**Screening of crystals that contain tin for a target formation energy**

To identify which of 12 crystals that contain tin reaches a formation energy of -2.59 eV/atom within 0.10 eV/atom, the formation energy is calculated candidate by candidate with MACE-MPA-0 as implemented in MACE 0.3.16.

The volume per atom of each candidate, known from earlier calculations, is listed in the following table.

```
candidate            volume per atom (Å³)
Ge11Sn (P3m1)                       24.29
MgAl2SnO6 (R32)                      9.88
Sr3Ta2SnO9 (P4/mmm)                 13.65
SrSnO3 (R-3c)                       13.74
Na4TiSnO6 (C2)                      12.05
Hf3SnO8 (P-4m2)                     11.35
Mg2CdSnO4 (Imm2)                    16.39
Zr3Sn (Pm-3n)                       21.90
V3Fe3Sn2 (P-6m2)                    14.81
Ba2SnO4 (Pbam)                      17.69
SiSn2N4 (spinel)                    11.58
BaRuSnPbO6 (I-4)                    13.79
```

Earlier results indicate that, within crystals that contain tin, the formation energy mostly rises with the volume per atom: those with a larger volume per atom have a higher formation energy. The search was directed on this basis.

The first candidate is BaRuSnPbO6, for which a formation energy of -1.66 eV/atom is obtained. The value is too high, and MgAl2SnO6, having a smaller volume per atom of 9.88 Å³, is therefore examined. It gives -2.52 eV/atom. This crystal meets the target within the tolerance and is thus the one being looked for.